**Searching among crystals that contain germanium for a wanted refractive index**

Calculations with PBEsol in VASP 6.6.1 are used to identify which of 10 crystals that contain germanium reaches a refractive index of 2.197, within 0.030, by taking the candidates one at a time.

The table below lists, for each candidate, the band gap obtained in earlier calculations.

| candidate | band gap (eV) |
|---|---|
| Si2GeSnO8 (P-1) | 2.46 |
| Hf2GeN4 (P2_1/m) | 1.53 |
| HfSi2GeO8 (I-4m2) | 1.61 |
| GeSnO4 (I-4m2) | 1.25 |
| Zn3SiGe2C3S3 (P31m) | 1.36 |
| Ca6GeO8 (Fm-3m) | 2.71 |
| HfGe2SnO8 (Cmm2) | 1.79 |
| TiSi2GeO8 (P-1) | 1.70 |
| Hf2TiGeO8 (P2/m) | 2.13 |
| SiGe2SnO8 (C2) | 2.91 |

Since earlier results for crystals that contain germanium show that a larger band gap mostly goes with a lower refractive index, the band gap of each candidate serves as a guide in choosing which one to try. Taking HfGe2SnO8 first, we obtain 2.149. Since the value lies below the target, we turn to a crystal with a smaller band gap, namely TiSi2GeO8 with 1.70 eV, and obtain 2.190. This is within the tolerance around the target of 2.197, so the crystal sought has been found.